# Tuning the density of NaNbO3 (R-3) through the biaxial strain in the (0001) plane

The task was to set the biaxial strain in the (0001) plane so that NaNbO3 (R-3) had a density of 4.09 g/cm³, within 0.01 g/cm³. Calculations with SevenNet-l3i5 in SevenNet 0.13.0 answered it. We could run the calculations at -2, -1, 0, +1 and +2 % and at no other settings.

We started at 0 %. The result was 4.04 g/cm³. The current value was too low. The next step followed from the fact that stretching a crystal usually lowers its density. We chose −1 %. It gave 4.09 g/cm³. That fell within the tolerance. No further run was needed.